The goal is to find which of 12 single layers has an electron affinity of 5.6 eV, within 0.2 eV. The electron affinity is calculated with WC in GPAW, one candidate at a time. Before these calculations, all structures were relaxed with PBE.

For each candidate, the band gap is already known from earlier work. The table shows these values.

| candidate | band gap (eV) |
|---|---|
| MoS2 | 1.640 |
| PtSn3S8 | 1.533 |
| H3BrO | 6.501 |
| HfSnS4 | 0.266 |
| MnPtSe4 | 0.251 |
| Zn2CdHgCl8 | 2.731 |
| PtS2 | 1.715 |
| MnPtS4 | 0.619 |
| SnSeS | 0.843 |
| CaZnH4O4 | 2.945 |
| ZnHgCl4 | 2.541 |
| PbO | 2.525 |

The choice of candidate follows earlier results. For single layers, the electron affinity mostly falls as the band gap rises.

First, HfSnS4 is calculated. The result is 6.3 eV.

This is too high. The next choice is SnSeS, which has a larger band gap of 0.843 eV. Its result is 5.3 eV.

Following a linear estimate, the target should lie at a band gap of about 0.670 eV. No remaining crystal is closer to this than MnPtS4, at 0.619 eV. Its result is 5.6 eV.

The target of 5.6 eV is met within the tolerance. The search over crystals took three runs.